## Finding a set band gap among crystals that contain sulfur

Among 14 crystals that contain sulfur, which one has a band gap of 2.225 eV, within 0.100 eV? GLLB-SC calculations in GPAW are run for one candidate at a time. Structures were relaxed with PBE before these calculations. The table lists the mean atomic mass of all candidates, known beforehand.

| candidate | structure | mean atomic mass (u) |
|---|---|---|
| CaCdHg6S8 | P-42m | 100.78 |
| Cd3HgSe2S2 | Pm | 94.99 |
| ZnCdSeS | I2_12_12_1 | 72.21 |
| NaS | P-62m | 27.52 |
| Cd2TeS | P-4m2 | 96.12 |
| ZnHgSeS | R3m | 94.25 |
| CuBiS2 | Pnma | 84.16 |
| CsGaS2 | C2/c | 66.69 |
| Ge2SeS | Pmm2 | 64.07 |
| MgZn3S4 | P3m1 | 43.59 |
| CdZnS2 | P6_3mc | 60.48 |
| Zn2Cd2SeS3 | P3m1 | 66.34 |
| Zn2Cd2SeS3 | Pm | 66.34 |
| NaInGeS4 | P6_3 | 48.38 |

For crystals that contain sulfur, earlier results indicate that the band gap is mostly smaller where the mean atomic mass is higher. The search uses this to decide which candidate to try.

The first candidate is CdZnS2. Its band gap is 2.521 eV. Too high. Next is a crystal with a higher mean atomic mass, Zn2Cd2SeS3 (P3m1) at 66.34 u. Result: 2.147 eV. This is the one that was looked for, with the target of 2.225 eV met.